### Point defects in crystals that contain scandium: search for a given maximum gap near the Fermi level

The question was which of 11 point defects in crystals that contain scandium has a maximum gap near the Fermi level of 2.479 eV, within 0.100 eV. We calculated the maximum gap near the Fermi level for one candidate at a time with PBEsol in VASP 6.6.1. The table below lists the distance to the site's neighbours of each candidate, taken from earlier calculations.

| candidate | crystal structure | defect | mean distance to neighbours (Å) |
|---|---|---|---|
| Y2ScInN4 | R3m | 25% O | 2.37 |
| ScInN2 | Pmm2 | Pb-doped, cell of 24 atoms | 2.40 |
| Sc2InN3 | P-3m1 | C-doped, cell of 24 atoms | 2.27 |
| ScAl3O6 | R3 | Lu-doped, cell of 40 atoms | 2.20 |
| ScAl5N6 | C2/m | P-doped, cell of 36 atoms | 2.27 |
| YScTa2O8 | P2 | Mo-doped, cell of 24 atoms | 1.98 |
| YSc2GaN4 | Pmmm | O-doped, cell of 32 atoms | 2.32 |
| ScIn3N4 | Pm | 6.25% C | 2.17 |
| YScSi2O7 | C2 | 7.14% N | 1.71 |
| Sc2GaN3 | P-3m1 | Cd-doped, cell of 24 atoms | 2.29 |
| YScInN3 | P3m1 | Sn-doped, cell of 24 atoms | 2.30 |

For point defects in crystals that contain scandium, earlier results indicated that the maximum gap near the Fermi level is mostly smaller where the distance to the site's neighbours is larger. The choice was guided by this.

The first candidate was Pb-doped ScInN2, and its maximum gap near the Fermi level came out as 0.361 eV. This was too low, so a crystal with a smaller distance to the site's neighbours came next: ScIn3N4 with 6.25% C, whose distance to the site's neighbours is 2.17 Å. It gave 0.471 eV. Too low. The next candidate, Mo-doped YScTa2O8, had a smaller distance to the site's neighbours of 1.98 Å and came out at 2.515 eV. This was the crystal we were looking for, so the search ended after three runs.